# Adjusting the biaxial strain in the (100) plane to reach a wanted band gap in Sr2PtTeO6 (I4/m)

Problem: at which biaxial strain in the (100) plane does the band gap of Sr2PtTeO6 (I4/m) reach 0.245 eV, within 0.001 eV? We answer this with calculations using PBE in CP2K. The allowed settings are -1.5, -0.75, 0, +0.75 and +1.5 %, and no others.

At 0 %, the calculation gives 0.239 eV. We are below the target. To find the direction, we make a second run at -1.5 %. It yields 0.247 eV. The results at -1.5 % and 0 % bracket the target. The next run is at -0.75 %, between the two. This gives 0.245 eV. That is close enough to 0.245 eV. No further run is needed.